The question is which of 12 crystals that contain titanium has a mean nearest-neighbour distance of 1.9469 Å, within 0.0200 Å. I calculated the mean nearest-neighbour distance with CHGNet 0.3.0 in the chgnet package, one candidate at a time. For each candidate, the mean atomic mass is already available:

```
candidate      structure  mean atomic mass (u)
Li2TiMoO6         P4/mmm                    25
HfTiO4            I4_1md                    48
Ti3VO8              C222                    27
LaTiNO2             Pmma                    47
SrTiAl2O6         P4/mmm                    29
ZrHfTi2Si4Ge4       C222                    64
La2TiMnO6         P4/mmm                    48
TiSiGe              C2/m                    50
La3Ti2N3O4         I-4m2                    52
Sr2ZrTiO6           Amm2                    41
TiCrCN                Cm                    31
TiSi2O6             C222                    22
```

What helps here is that, in earlier results for crystals that contain titanium, a higher mean atomic mass has mostly come with a larger mean nearest-neighbour distance. So the mean atomic mass can guide which one to check.

The first calculation is for ZrHfTi2Si4Ge4. It gives 2.6468 Å. That's too high, so next is a crystal with a lower mean atomic mass: SrTiAl2O6, at 29 u. It gives 1.9819 Å. The linear estimate from the last two results is a mean atomic mass of about 27 u. Ti3VO8 comes closest among those left, with 27 u, and gives 1.9412 Å. This one meets the target of 1.9469 Å, so the search ends here after three runs.